## The share of S replaced by Br at which BeS (zinc blende) reaches a target maximum gap near the Fermi level

At which share of S replaced by Br does the maximum gap near the Fermi level of BeS (zinc blende) come to 2.78 eV, within 0.01 eV? We determine this with SOGGA in VASP 6.6.1. Only the settings 0, 3.7, 6.25 and 12.5 % are open to calculation.

At 12.5 %, the first run yields 1.85 eV. A first result below the target at the outermost setting leaves only one direction open. The search therefore turns to 3.7 % and finds 2.78 eV. This is close enough to the target of 2.78 eV, which ends the search after two runs.